For WSnO5 (I4mm), the pressure is sought that yields a volume per atom of 17.71 Å³, with a tolerance of 0.20 Å³. Answers are obtained from PBEsol calculations carried out with the unnamed plane-wave code. The available runs are restricted to settings of 0, 5, 10, 15 and 20 GPa.

The first run, at 0 GPa, gives 18.59 Å³. The current value is too high. As pressure lowers the volume per atom, the appropriate next setting is 10 GPa, for which the calculation returned 16.97 Å³. From a linear estimate through the last two points, the target is expected near 5.4 GPa. We therefore run at 5 GPa, the closest available setting, and obtain 17.79 Å³. The result agrees with the target of 17.71 Å³ within the tolerance, which concludes the search.